### Tuning the band gap of ZrTiO4 (Cmmm) by biaxial strain in the (001) plane

At which biaxial strain in the (001) plane does the band gap of ZrTiO4 (Cmmm) reach 2.519 eV, within 0.005 eV? Calculations with r2SCAN in VASP 6.6.1 answer this. Structures used here come from an earlier relaxation with PBE. Runs are available only at -2, -1, 0, +1 and +2 %.

The first run, at 0 %, gives 2.442 eV. Too low, but the direction is not yet known, so the next run is at -1 %. It gives 2.472 eV. A linear estimate from the last two results puts the target near -2.6 %. The closest setting is -2 %, which gives 2.516 eV. The value is close enough to the target, so no further run is needed. The search took three runs.